### Selection of a crystal of prescribed effective hole mass from crystals of three elements

Objective: one of 15 crystals of three elements with an effective hole mass of 0.389 mₑ, to within 0.040 mₑ. Method: PBE in FLEUR, one candidate per run. The calculations used structures relaxed at the PBEsol level.

From earlier calculations, the candidates have the following band gaps:

| candidate | structure | band gap (eV) |
|---|---|---|
| GeSnO3 | Amm2 | 1.409 |
| Lu3InN4 | I4/mmm | 0.682 |
| LiAu7O4 | C2/m | 0.472 |
| ScAgS2 | R3m | 1.097 |
| Sc5AlN6 | Cm | 0.704 |
| YAlO3 | P3m1 | 2.951 |
| Mg2GeO4 | spinel | 3.341 |
| Mg3Cd2O5 | I4/mmm | 0.926 |
| CaMgH4 | I4_1md | 3.166 |
| LiMgP | half-Heusler | 1.522 |
| ZnHgS2 | P-4m2 | 0.587 |
| ZnSiN2 | P3m1 | 0.782 |
| GaInTe5 | I-4 | 0.816 |
| SrTiO3 | cubic perovskite | 1.891 |
| KInS2 | R-3m | 2.071 |

The selection is guided by earlier results for crystals of three elements: in these, band gap and effective hole mass mostly increase together.

Initial candidate: ZnSiN2, with 0.651 mₑ.

This is above the target, so the next candidate has a smaller band gap: LiAu7O4, with a band gap of 0.472 eV. It gives 0.253 mₑ.

From a linear fit to the last two results, the target corresponds to a band gap near 0.578 eV. ZnHgS2, at 0.587 eV, is calculated next: 0.190 mₑ.

The rule of thumb fails for ZnHgS2, showing that band gap is an incomplete guide. Further candidates are evaluated. Since the result is below the target, I picked Sc5AlN6, with a larger band gap of 0.704 eV. Its result is 0.371 mₑ.

With this result, the crystal matching the target of 0.389 mₑ is found.